To find which of 11 crystals of three elements has a minimum direct gap of 2.018 eV within 0.050 eV, I calculated the candidates one by one using VASP at the r2SCAN level. All structures had first been relaxed using rVV10.

The mean atomic mass of each candidate is already known and is listed below.

```
candidate,mean atomic mass (u)
GeBi2Te4 (R-3m),143.00
Y2Ge2O5 (P-3m1),44.79
WMoO6 (Pm),46.97
CdZnS2 (P-6m2),60.48
GeSnC2 (P-6m2),53.84
MgCdS2 (P-6m2),50.21
PtSO (P3m1),81.05
WMo3Te8 (P-6m2),124.37
Mo4Te7Se (P3m1),113.00
GeSiC2 (P-6m2),31.18
GeSn3O4 (Cm),61.59
```

The choice was guided by earlier results for crystals of three elements, in which a higher mean atomic mass mostly came with a smaller minimum direct gap.

I began with WMoO6, which gave 2.679 eV.

With the result too high, a higher mean atomic mass was called for, and PtSO (81.05 u) came next, giving 1.346 eV.

From the last two results, a linear estimate pointed to a mean atomic mass of about 63.87 u. Among the remaining candidates, GeSn3O4 was closest, with 61.59 u, and its result was 2.006 eV.

This crystal is the one that was sought, and the search ended after three runs.